Calculations with optB88-vdW in CP2K search 12 crystals that contain selenium for an effective hole mass of 0.13 mₑ, within 0.03 mₑ, one candidate at a time. A prior relaxation with PBE+D3(BJ) supplies the crystal structures for these calculations. Earlier calculations supply the band gap for all candidates, and the table below lists them.

| candidate | structure | band gap (eV) |
|---|---|---|
| Sb8Te3Se9 | Pm | 0.53 |
| Mo4SeS7 | P3m1 | 0.59 |
| W2TeSe3 | Pmc2_1 | 0.83 |
| Mo2SeS3 | P2_1/m | 0.71 |
| ScSb3Te3Se3 | R3m | 0.68 |
| Bi2SeO5 | Aem2 | 2.75 |
| GaInSe2 | P6_3mc | 0.33 |
| Hf3SeS5 | P3m1 | 0.52 |
| WMo2Se4S2 | Cm | 0.82 |
| Al4SeS3 | P3m1 | 1.36 |
| WMoSe3S | Cm | 0.82 |
| WMoSe4 | Pmma | 0.76 |

The search draws on a trend among crystals that contain selenium: in earlier results, those with a larger band gap mostly show a larger effective hole mass. First in line is Bi2SeO5, with a calculated effective hole mass of 1.62 mₑ. That is too high, so the next candidate has a smaller band gap: Hf3SeS5, at 0.52 eV. It gives 0.32 mₑ. To bring the result down, the next candidate is GaInSe2, whose band gap of 0.33 eV is smaller. It gives 0.12 mₑ. With this result, the search has found the crystal it looks for.